A formation energy of −3.13 eV/atom, within 0.07 eV/atom, is the target for a search among 11 crystals of three elements. Each candidate is calculated in turn with PBE in Quantum ESPRESSO.

Listed below is the mean nearest-neighbour distance of every candidate, as known from earlier calculations.

```
candidate,mean nearest-neighbour distance (Å)
VNi2Si (Pmm2),2.4461
MnNiP (P-62m),2.2601
ScTaO4 (I4_1/a),1.9502
TaAl4W (Imma),2.7060
MnZnTe2 (P-3m1),2.8935
ZrHfSi2 (P2_1/m),2.6006
Mg4PdO6 (R-3c),2.0320
HfTi4N5 (Immm),2.1319
Zn3CdO4 (Pm-3m),2.2361
Sn2TeSe (P-6m2),3.1060
Pt2SiGe (P2_1/c),2.4630
```

For crystals of three elements, earlier results indicate that the formation energy is mostly higher where the mean nearest-neighbour distance is larger. Candidates are chosen accordingly.

1. For HfTi4N5, the first candidate, a formation energy of −1.72 eV/atom is obtained.
2. With the result too high, ScTaO4 is calculated next, as its mean nearest-neighbour distance of 1.9502 Å is smaller. The value obtained is −3.12 eV/atom.

The crystal sought is thereby found, and no further candidates are examined.